Which strain along [110] under uniaxial stress gives ZrNbN2 (P4/mmm) a density of 7.79 g/cm³ within 0.01 g/cm³? Calculations with PBE in the unnamed plane-wave code answer this. Only -3, -2, -1 and 0 % can be used as settings for the runs.

The search begins at 0 %, with a result of 7.69 g/cm³.

The value so far is too low. Since stretching a crystal usually lowers its density, the next run uses −1 %, which gives 7.74 g/cm³.

A straight line through the last two runs reaches the target at about −2.0 %. The nearest available setting is −2 %, which gives 7.79 g/cm³.

With the result this close to 7.79 g/cm³, within the tolerance, no further runs are needed. The search took three runs.